**Screening crystals that contain manganese by shear modulus**

The question is which of 11 crystals that contain manganese comes within 0.8 GPa of a shear modulus of 64.2 GPa. Calculations with MEAM in LAMMPS 22 Jul 2025 check one candidate at a time. Each candidate already has a calculated volume per atom. The values are these:

```
candidate    structure  volume per atom (Å³)
MnFeNi2           C2/m                11.560
MnFeCo6         P4/mmm                11.244
MnFeNi6           Pmm2                11.306
MnCo2Ni5          Cmmm                11.126
MnFe2Ni5          Cmmm                11.413
MnCo         CsCl type                11.384
MnFe4Co6Ni5       Fmmm                11.308
Mn2FeCo3Ni6       Pmm2                11.263
MnFe2        CdI2 type                11.913
MnFeNi2          I-4m2                11.594
MnFe3CoNi3       P-4m2                11.559
```

In crystals that contain manganese, a larger volume per atom usually comes with a lower shear modulus, according to earlier results. The search relies on this.

1. The candidate MnFe4Co6Ni5 goes first and gives 80.4 GPa.
2. The value is too high. Next comes MnFe3CoNi3, with a larger volume per atom of 11.559 Å³, and it gives 64.3 GPa.

This is the crystal sought. The search takes two runs in all.